## Worked exercise: searching crystals that contain aluminium for a given formation energy

Among 14 crystals that contain aluminium, one with a formation energy of -3.135 eV/atom, within 0.100 eV/atom, is to be found. Candidates are calculated one by one with SevenNet-l3i5 in SevenNet 0.13.0. Before the search, we gather the mean nearest-neighbour distance of each candidate from earlier calculations into a table.

| candidate | structure | mean nearest-neighbour distance (Å) |
|---|---|---|
| Al2GaIn5As2P6 | Cm | 2.489 |
| GaAlSb2 | P-4m2 | 2.684 |
| AlGaIn4As5P | Cm | 2.559 |
| LaScAl2O6 | P-3m1 | 1.942 |
| Al4CoNiAg2 | I4mm | 2.567 |
| La2ScAlO6 | R3 | 2.068 |
| HfAl2PbO6 | Imm2 | 1.974 |
| AlCoCu2 | Cmmm | 2.511 |
| AlSb | I-4m2 | 2.833 |
| Al2CuIr | Cmmm | 2.556 |
| AlGa3As3P | Pm | 2.433 |
| Al3In2As5 | I-4m2 | 2.537 |
| Al5InSb2As4 | C222 | 2.556 |
| AlPd | P2_13 | 2.592 |

Among crystals that contain aluminium, a larger mean nearest-neighbour distance mostly goes with a higher formation energy, according to earlier results. This helps us choose the next candidate.

1. A calculation for HfAl2PbO6 comes first and yields -2.598 eV/atom.
2. Too high. We therefore choose LaScAl2O6, whose mean nearest-neighbour distance is smaller (1.942 Å), and find -3.108 eV/atom.

We have found the crystal we were looking for, which ends the search.